**Point defects in crystals that contain molybdenum and their substitution energies: finding a match**

Let's find which of 10 point defects in crystals that contain molybdenum reaches a substitution energy of 3.30 eV, within 0.20 eV. The substitution energy of each candidate comes from r2SCAN in the unnamed code, one at a time.

Earlier calculations give us the change in volume per atom for each candidate. They are collected here:

```
candidate  crystal structure                      defect  change in volume (%)
MoSi3C4                 P3m1  Sb-doped, cell of 32 atoms                   2.6
TaMo3N4                P-3m1  In-doped, cell of 32 atoms                   1.9
CaMoO4                I4_1/a   V-doped, cell of 48 atoms                  -0.3
Mo3B                    Cmcm   C-doped, cell of 24 atoms                  -0.6
ZrWMo2Si4               Pmm2  Ta-doped, cell of 32 atoms                   0.0
CrMoCN                 P-6m2  Si-doped, cell of 32 atoms                   3.3
ZrMoN2                 P-6m2   O-doped, cell of 36 atoms                   0.3
Pt2WMo                  Pmm2  Mn-doped, cell of 32 atoms                  -0.2
Ba3MoO6                 C2/m  Lu-doped, cell of 40 atoms                  -2.8
TiMoN2                  C2/m   V-doped, cell of 32 atoms                  -0.8
```

So for point defects in crystals that contain molybdenum, the earlier results suggest a rule: when the change in volume per atom is larger, the substitution energy is mostly higher too. We use that to pick candidates. For the first run we take V-doped CaMoO4 and get 1.37 eV. We're under the target, so the next candidate should have a larger change in volume per atom. In-doped TaMo3N4 has 1.9 %, and it comes out at 2.80 eV. A linear estimate from the last two results points to a change in volume per atom of roughly 2.7 %. So we take Sb-doped MoSi3C4, whose change in volume per atom is 2.6 %, and get 3.41 eV. Since the result is within the tolerance of the target value, this is the crystal we wanted.